# Matching a wanted density of states near the Fermi level among films that contain ruthenium

Among 15 films that contain ruthenium, I looked for a density of states near the Fermi level of 0.368 states/eV per atom to within 0.020 states/eV per atom, calculating one candidate at a time with r2SCAN in the unnamed plane-wave code.

Before choosing, it helps to look at the mean nearest-neighbour distance of the candidates, which earlier calculations have already supplied. The table below gathers them.

```json
[
  {"candidate": "Al3CuRu2(101)", "crystal structure": "P4/mmm", "film": "11.4 Å", "mean nearest-neighbour distance (Å)": 2.497},
  {"candidate": "Pt3Ru2(10-11)", "crystal structure": "R-3m", "film": "7.0 Å", "mean nearest-neighbour distance (Å)": 2.599},
  {"candidate": "CaRu4Sn6(001)", "crystal structure": "I-42m", "film": "9.8 Å", "mean nearest-neighbour distance (Å)": 2.669},
  {"candidate": "Co3Ni5Ru2Si20(11-20)", "crystal structure": "–", "film": "9 Å, Ru at the surface", "mean nearest-neighbour distance (Å)": 2.300},
  {"candidate": "ZrRu(110)", "crystal structure": "CsCl type", "film": "9.1 Å", "mean nearest-neighbour distance (Å)": 2.741},
  {"candidate": "Al3NiRu(100)", "crystal structure": "I4mm", "film": "7.6 Å", "mean nearest-neighbour distance (Å)": 2.459},
  {"candidate": "RuSi(110)", "crystal structure": "CsCl type", "film": "10.2 Å", "mean nearest-neighbour distance (Å)": 2.473},
  {"candidate": "Al2In7Ru3(100)", "crystal structure": "–", "film": "10 Å, Al at the surface", "mean nearest-neighbour distance (Å)": 2.592},
  {"candidate": "Al5Cu3Ru2(100)", "crystal structure": "C2/m", "film": "6.1 Å", "mean nearest-neighbour distance (Å)": 2.461},
  {"candidate": "Al5Ni2PtRu2(110)", "crystal structure": "P4/mmm", "film": "6.4 Å", "mean nearest-neighbour distance (Å)": 2.486},
  {"candidate": "Zr3RuW2Si3(010)", "crystal structure": "–", "film": "12 Å, Si at the surface", "mean nearest-neighbour distance (Å)": 2.591},
  {"candidate": "Al5CoRu4(110)", "crystal structure": "P4/mmm", "film": "8.3 Å", "mean nearest-neighbour distance (Å)": 2.528},
  {"candidate": "TiAlRu2(110)", "crystal structure": "P4/mmm", "film": "10.7 Å", "mean nearest-neighbour distance (Å)": 2.583},
  {"candidate": "RuSn2(100)", "crystal structure": "I4/mcm", "film": "15.9 Å", "mean nearest-neighbour distance (Å)": 2.712},
  {"candidate": "Ta10NiRuW8(110)", "crystal structure": "–", "film": "9 Å, Ni at the surface", "mean nearest-neighbour distance (Å)": 2.691}
]
```

Among films that contain ruthenium, earlier results suggest that a larger mean nearest-neighbour distance mostly goes with a higher density of states near the Fermi level. That gave me a way to choose. First up is TiAlRu2(110), with a density of states near the Fermi level of 0.607 states/eV per atom. The value is too high, so the next candidate has a smaller mean nearest-neighbour distance: Al5Cu3Ru2(100), at 2.461 Å, giving 0.449 states/eV per atom. The result is above the target, so I picked Al3NiRu(100), whose mean nearest-neighbour distance is smaller at 2.459 Å. It gives 0.438 states/eV per atom. That is too high, so next comes a crystal with a smaller mean nearest-neighbour distance: Co3Ni5Ru2Si20(11-20), with 2.300 Å. It gives 0.358 states/eV per atom. This is the crystal I was looking for, and the search ends after four runs.